For TaNb3C2N2 (R-3m), the task is to tune the biaxial strain in the (0001) plane until the in-plane stress is 6.6 GPa, within 0.6 GPa. Each setting is calculated with MACE-MPA-0 in MACE 0.3.16. The calculations can be done at -1.6, -0.8, +0.8 and +1.6 % and at no other settings.

A first run at +0.8 % yields 3.2 GPa. Our current value was too low. Physics helps here: more stretching needs more tensile stress. That fixes the side of the next setting, +1.6 %, and the run there gave 6.4 GPa. That result falls inside the tolerance, and the search ends after two runs.